## Search among crystals that contain cobalt for a given volume per atom

Among 10 crystals that contain cobalt, the workflow seeks one with a volume per atom within 0.10 Å³ of 11.09 Å³, calculating the volume per atom with PBEsol in the unnamed code for one candidate at a time. The following table gives the mean atomic mass of every candidate, known in advance.

| candidate | structure | mean atomic mass (u) |
|---|---|---|
| LuCo2 | cubic Laves | 98 |
| Mn3Co2Ni | P4/mmm | 57 |
| LiCo2O3 | C2/c | 29 |
| CoNiPd2 | Pmm2 | 83 |
| MnFeCoNi5 | P4/mmm | 58 |
| MnCo3 | Cu3Au type | 58 |
| Co2Ni2Ru | R-3m | 67 |
| CoNiSiGe | P2_1/m | 55 |
| NbCo6Mo | P4/mmm | 68 |
| CoNi6Pd | R-3m | 65 |

For crystals that contain cobalt, the volume per atom is mostly larger where the mean atomic mass is higher, according to earlier results. The next candidate is chosen on this basis.

1. The search starts with MnCo3, whose volume per atom comes out as 10.16 Å³.
2. Since the value is too low, the next candidate is Co2Ni2Ru, whose mean atomic mass is higher (67 u). Result: 11.13 Å³.

This is the crystal being looked for. The search ends after two runs.